**MgTe (rock salt): the thickness of a film with (110) faces required for a prescribed ionisation energy**

For MgTe (rock salt), we searched for the thickness of a film with (110) faces yielding an ionisation energy of 5.59 eV within 0.01 eV, with each run calculated at the PBE0@PBE level in GPAW. The crystal structures used in these calculations had previously been relaxed at the r2SCAN level. Runs can be carried out only at 4.2, 8.4, 12.5 and 16.7 Å, with no intermediate settings.

A first calculation at 8.4 Å gives a value of 5.69 eV. This exceeds the target, so a second run at 16.7 Å was needed to see which way to proceed, and it gives 5.59 eV. After two runs, the setting 16.7 Å yields 5.59 eV, which satisfies the target of 5.59 eV.